The aim is to find the biaxial strain in the plane normal to [001] at which KCl (rock salt) has a band gap of 5.20 eV, within 0.01 eV. Each run is a PBE calculation in the unnamed code. Calculations are limited to -3, -2.5, -1.5 and 0 %.

A first calculation at 0 % yields 5.05 eV. Because the first run sat at the edge of the range and its value was too low, the search can only move in one direction. -2.5 % is next and yields 5.18 eV. From the last two runs, a linear estimate gives roughly -2.88 %. The closest setting that can be used is -3 %. It yields 5.20 eV. This matches the target within tolerance. Three runs in total.